For BaSr2Ti3O9 (P-3m1), which biaxial strain in the (0001) plane brings the density to 5.32 g/cm³? We accept a result within 0.01 g/cm³. Calculations are done with SevenNet-0, using SevenNet 0.13.0. Runs are possible only at -0.5, 0, +0.5 and +1 %.

The search begins at 0 %, where the value is 5.29 g/cm³. The current result is too low. We know that stretching a crystal usually lowers its density. So we move to -0.5 %. The result there is 5.32 g/cm³. This is within the tolerance. The search ends after two runs.